**Films that contain oxygen screened by ionisation energy**

Among 12 films that contain oxygen, one with an ionisation energy of 7.41 eV, within 0.20 eV, was sought. Each candidate was calculated in turn with PBE in VASP. The structures used here had first been relaxed with PBEsol. The table below lists the band gap of the candidates, taken from earlier calculations.

<table>
<tr><th>candidate</th><th>crystal structure</th><th>film</th><th>band gap (eV)</th></tr>
<tr><td>NbAlO4(100)</td><td>C2/m</td><td>5.8 Å</td><td>3.71</td></tr>
<tr><td>TiO2(10-11)</td><td>P6_222</td><td>7.8 Å</td><td>3.39</td></tr>
<tr><td>La2O3(11-20)</td><td>P-3m1</td><td>3.9 Å</td><td>2.69</td></tr>
<tr><td>LuVO4(001)</td><td>I4_1/a</td><td>8.2 Å</td><td>2.55</td></tr>
<tr><td>SrTiO3(100)</td><td>I4/mcm</td><td>11.0 Å</td><td>2.56</td></tr>
<tr><td>LiNbO3(11-20)</td><td>R3c</td><td>10.3 Å</td><td>3.10</td></tr>
<tr><td>SnSiO4(010)</td><td>Cmmm</td><td>16.1 Å</td><td>1.49</td></tr>
<tr><td>MgSiO3(100)</td><td>C2/m</td><td>10.3 Å</td><td>3.20</td></tr>
<tr><td>MgGaInO4(11-20)</td><td>R3m</td><td>8.4 Å</td><td>1.84</td></tr>
<tr><td>SiO2(0001)</td><td>P3_221</td><td>7.3 Å</td><td>3.65</td></tr>
<tr><td>LaYO3(11-20)</td><td>P3m1</td><td>5.7 Å</td><td>2.47</td></tr>
<tr><td>Bi2O3(001)</td><td>Pccn</td><td>8.4 Å</td><td>1.76</td></tr>
</table>

Among films that contain oxygen, a larger band gap mostly went with a higher ionisation energy in earlier results, and the search made use of this.

The first candidate was LaYO3(11-20), with an ionisation energy of 3.83 eV. Since the value was too low, NbAlO4(100) was calculated next, as its band gap of 3.71 eV was larger. The result was 7.54 eV. This crystal satisfied the target within the tolerance, and no further candidates were checked.